# Y (hcp): finding the uniaxial strain along x for a given shortest interatomic distance

We seek the uniaxial strain along x at which Y (hcp) has a shortest interatomic distance of 3.527 Å (tolerance 0.001 Å). The shortest interatomic distance is calculated with PBE, using the unnamed plane-wave code. Only -2.5, -1, -0.5 and 0 % may be used as settings for the runs.

A first calculation at −0.5 % yields 3.542 Å. The value so far is too high. Since stretching a crystal usually moves its atoms apart, the next setting to try is −1 %, which gives 3.538 Å.

Linearly, the target would lie at about −2.37 %. The closest setting available is −2.5 %. It gives 3.528 Å. The result agrees with the target of 3.527 Å within the tolerance, so no further runs are needed.